Biaxial strain in the (0001) plane as a control on the density of ScInPN (P3m1)

Our target is a density of 4.345 g/cm³ for ScInPN (P3m1), within 0.005 g/cm³. We vary the biaxial strain in the (0001) plane and calculate each setting with PET-OMAD-S in UPET 0.3.1. We restrict the search to 0, +0.75, +1.5 and +2.25 %, since these are the only settings at which a run is possible.

We start with 0 % and obtain 4.445 g/cm³. The last value is too high, and stretching a crystal usually lowers its density. So we step to +0.75 %, where the calculation returns 4.411 g/cm³.

A linear estimate from the last two runs points to about +2.21 %. We run at +2.25 %, the closest setting we have, and get 4.343 g/cm³. We are now within the tolerance, so no further run is needed. The search takes three runs in total.